For CoCuSi2 (Pmn2_1), the task is to find the biaxial strain in the (100) plane at which the volume per atom comes to 12.44 Å³, give or take 0.01 Å³. The runs were done with PBE in Quantum ESPRESSO 7.5. One thing to be aware of is that the setting cannot be varied freely. Runs are possible at -2.25, -1.5, -0.75 and 0 % and at no other values.

At 0 %, the starting point, the result is 12.51 Å³. The current result is too high, and stretching a crystal usually gives it more volume. Putting those two together, the next setting to try was -1.5 %. It gave 12.37 Å³. Drawing a straight line through the last two results puts the target at roughly -0.75 %. The closest setting I could use is -0.75 %, and it gives 12.44 Å³. This result is within the tolerance, which ends the search.